Tuning the band gap of GaAs (zinc blende) by pressure

This search looks for the pressure that brings the band gap of GaAs (zinc blende) to 1.46 eV. A deviation of up to 0.02 eV is accepted. All runs use G0W0@PBE in VASP. The crystal structures were relaxed beforehand with PBEsol. Calculations could be carried out at 0, 1, 2 and 3 GPa and at no other settings.

Run one is at 3 GPa, with a result of 1.56 eV. Since the first setting lies at one end of the range, a result that is too high leaves only one side open. The search moves to 2 GPa. This run gives 1.45 eV. This value meets the target of 1.46 eV within the tolerance. The search is complete.